# Adjustment of shear strain between [11-20] and [1-100] to reach a set minimum optical phonon frequency for CdCN2 (R-3m)

This search determined the shear strain between [11-20] and [1-100] at which the minimum optical phonon frequency of CdCN2 (R-3m) equalled 186.39 cm⁻¹ within 0.60 cm⁻¹, using PBEsol in the unnamed code. The available settings were limited to 0, +1.2, +2.4 and +3.6 %, and no runs were made at other values.

At 0 %, the starting point, the result was 189.27 cm⁻¹. The value from the first run was too high, and that run had already used a setting at the limit of the range. This left settings on one side only. The run with +1.2 % gave 186.39 cm⁻¹. The target of 186.39 cm⁻¹ was thereby met within the tolerance, and the search ended after two runs.